Here is the question. At which biaxial strain in the (0001) plane does the lattice thermal conductivity at 300 K of SrMg2Sb2 (P-3m1) reach 6.02 W/(m K), within 0.06 W/(m K)? We answer it with PBEsol calculations in VASP. The catch is that runs exist for -2, -1, 0, +1 and +2 % and for nothing in between.

At 0 %, the first run gives 6.39 W/(m K). The value is above the target. We do not yet know the direction, so the next run is at −1 %. That gives 6.60 W/(m K). A linear estimate from the last two points puts the target near +1.8 %. We run at +2 %, the closest available setting. That gives 5.56 W/(m K). Draw a straight line through the last two runs. It hits the target at about +0.7 %. The nearest setting we can use is +1 %, and it gives 6.04 W/(m K). That result falls inside the tolerance. The search ends here, with four runs in total.